**The biaxial strain in the (0001) plane at which MoTe2 (P6_3/mmc) has the wanted strain normal to the plane**

Which biaxial strain in the (0001) plane puts the strain normal to the plane of MoTe2 (P6_3/mmc) at 1.18 %, within 0.10 %? Calculations with LDA in CP2K settle it. Runs are only available at -2, -1, +1 and +2 %.

First run at -1 %, result 0.56 %. So far the result is too low. Because a crystal that is stretched in a plane usually gets thinner across it, the setting moves to -2 %, which gives 1.14 %. That is close enough, so the search stops after two runs.